At what pressure does Al2SbP (R3m) have a density of 3.564 g/cm³, to within 0.020 g/cm³? I find out with calculations in VASP, using r2SCAN. Only the settings 0, 2, 4 and 8 GPa are open to calculation.

The run at 0 GPa comes first and gives 3.467 g/cm³.

So far the result is too low. It is known that pressure raises the density. This points me to 4 GPa, and that run gives 3.653 g/cm³.

A linear estimate from the last two runs puts the target near 2.1 GPa. I run at 2 GPa, the closest available setting, and get 3.564 g/cm³.

This is within the tolerance, so I stop here.